**Finding the pressure that gives Co3Cu5 (P-6m2) the lattice parameter a we want**

For Co3Cu5 (P-6m2), we look for the pressure that brings the lattice parameter a to 4.01 Å, within 0.01 Å. Each run uses PBE in the unnamed plane-wave code. The runs are limited to 0, 4, 8 and 12 GPa, and nothing in between.

Our first try is at 0 GPa, and it comes out at 4.05 Å. Right now we are too high. Here the physics helps: pressure usually shortens the lattice parameters. That points us to 8 GPa, which gives 3.98 Å.

We take a linear estimate through the last two runs: about 4.6 GPa. The nearest available setting, 4 GPa, gives 4.01 Å. This one lands close enough to 4.01 Å, inside the tolerance, and the search ends.